This part of the work searches over strain along [100] under uniaxial stress for Ge2SiN4 (I-42d) until its minimum direct gap matches 2.53 eV to within 0.01 eV, using PBE+D3 calculations in CP2K 2026.2. All geometries come from an earlier relaxation with PBE. Runs are only possible at -3, -1.5, 0, +1.5 and +3 %.

Starting from 0 %, we get 2.46 eV. Too low so far. To see which way the value moves, we ran a second point at -3 % and got 2.58 eV.

A linear estimate from the last two runs points to about -1.7 %. The nearest available setting is -1.5 %, and it gives 2.53 eV. With that inside the tolerance, we can stop. The search used three runs altogether.

All runs from this round are collected below, oldest first.

```
strain (%)	minimum direct gap (eV)
0	2.46
-3	2.58
-1.5	2.53
```